Among 8 crystals that contain lead, we want one whose minimum direct gap is 4.357 eV, within 0.080 eV. The minimum direct gap is calculated for each candidate in turn, with HSEsol in the unnamed code. All structures used here come from an earlier relaxation with r2SCAN.

Here is the known mean atomic mass for every candidate.

```
candidate	structure	mean atomic mass (u)
ZrTi2Pb3O9	Cmmm	64
Ba2TiPbO6	Amm2	63
Pb3Se2S	Immm	135
BaZr2PbO6	I-42m	62
Ti3SnPb2O9	P-3m1	55
SrZr2PbO6	I-42m	57
CaZr2PbO6	I-42m	53
HfAl2PbO6	P4/mmm	54
```

The choice is guided by earlier results for crystals that contain lead, where a higher mean atomic mass usually came with a smaller minimum direct gap.

Our first run is on Ti3SnPb2O9, which gives 2.421 eV.

The result is below target, so a lower mean atomic mass is called for. CaZr2PbO6 has 53 u and comes out at 4.405 eV.

This crystal fits the requirement, which wraps up the search after two runs.